### Minimum direct gap of GaAl3As4 (Cm) as a function of shear strain between [001] and [010]

At which shear strain between [001] and [010] does the minimum direct gap of GaAl3As4 (Cm) come to 0.981 eV, within 0.010 eV? Calculations with PBE in GPAW 26.7.0 give the answer. All crystal structures were first relaxed with r2SCAN, and the calculations were then done on those structures. Calculations are available only at the following settings: 0, +1.5, +3 and +4.5 %.

Starting at +4.5 %, we obtain 0.950 eV.

With the first run at the edge of the range and its value too low, there is just one direction left. We continue with +1.5 % and obtain 1.060 eV.

A straight line through the two latest points meets the target at roughly +3.7 %, so the next run is at the nearest available setting, +3 %. It yields 1.008 eV.

The search ends without a match. Between +3 % and +4.5 % the result crosses 0.981 eV, yet both miss the tolerance. +3 % comes closest, giving 1.008 eV. By linear interpolation, the target would be reached near +3.7 %.